### Which of the crystals of three elements has the wanted formation energy

Which of 13 crystals of three elements has a formation energy of -1.40 eV/atom, within 0.10 eV/atom? Candidates are calculated one at a time with PBE in Quantum ESPRESSO. The mean atomic mass of each candidate is already known and is listed below.

| candidate | structure | mean atomic mass (u) |
|---|---|---|
| Li7InO4 | Pmmm | 18.9 |
| MgSn5O6 | Cm | 59.5 |
| ZrNbO4 | P-4m2 | 41.4 |
| RuPbO4 | Cmmm | 62.0 |
| Zr3HfO8 | P-4m2 | 48.3 |
| Zr4HfN5 | C2/m | 61.3 |
| PdRu4Si | P-6m2 | 89.8 |
| Mn2CdTe3 | P-6m2 | 100.8 |
| HfV2O6 | C222 | 41.8 |
| CaSO3 | Pnma | 24.0 |
| GaIn2N3 | P3m1 | 56.9 |
| MnFePt6 | P4/mmm | 160.2 |
| Hf8C5N | C222 | 107.3 |

Earlier results for crystals of three elements show that those with a higher mean atomic mass mostly have a higher formation energy. This guides the choice among the candidates.

CaSO3 is calculated first and gives -2.11 eV/atom. Since this falls short, a candidate with a higher mean atomic mass is chosen: Zr3HfO8 (48.3 u), which returns -3.42 eV/atom. So the rule of thumb fails for Zr3HfO8, whose result moved away from the target. Other factors besides mean atomic mass are at work, and the search continues. With the value too low, Hf8C5N comes next for its higher mean atomic mass of 107.3 u, and it gives -0.96 eV/atom. The two most recent results, joined by a straight line, point to a mean atomic mass of roughly 96.7 u. Mn2CdTe3, with 100.8 u, is the nearest remaining candidate, and its calculation gave -0.17 eV/atom. This goes the wrong way, with Mn2CdTe3 further from the target than the previous candidate. More than mean atomic mass matters here, and the search carries on. With the value too high, MgSn5O6 comes next for its lower mean atomic mass of 59.5 u, and it gives -1.43 eV/atom. Found it. This crystal meets the tolerance after five runs.